Finding the strain along [0001] under uniaxial stress at which AlGaInN3 (P3m1) reaches a target band gap

The question addressed here is which strain along [0001] under uniaxial stress brings the band gap of AlGaInN3 (P3m1) to 1.93 eV, to within 0.02 eV, and it is answered by a series of GLLB-SC calculations with GPAW 26.7.0. All calculations start from crystal structures that had been relaxed beforehand with PBEsol. Within the present set of calculations, the setting can take only the values -2.4, -1.2, 0, +1.2 and +2.4 %, and values in between are not accessible.

The first run, at 0 %, gives 1.80 eV. This value is too low, and since a single run does not show which way to go, a second run is made at −2.4 %. It gives 1.98 eV. A straight line through the last two runs reaches the target at about −1.7 %. The nearest available setting is −1.2 %, and there the calculation gives 1.90 eV. Between the neighbouring settings −2.4 % and −1.2 % the result passes the target of 1.93 eV, but neither lies within the tolerance, so no setting is found. The nearest is −1.2 %, which gives 1.90 eV. A linear interpolation between the two results reaches the target at roughly −1.6 %.